Using PBE in VASP, we search for the biaxial strain in the (0001) plane at which the maximum atomic spin moment of MnFe2Ni9 (P-3m1) equals 3.36 μB, give or take 0.01 μB. Calculations are available only at 0, +1.5, +3 and +4.5 %, so the answer has to be one of these settings.

We begin at 0 % and obtain 3.31 μB. Too low at the outermost setting: the remaining candidates all lie on one side. Moving to +1.5 %, we obtain 3.36 μB. Since this is within the tolerance of the target value, the search is complete after two runs.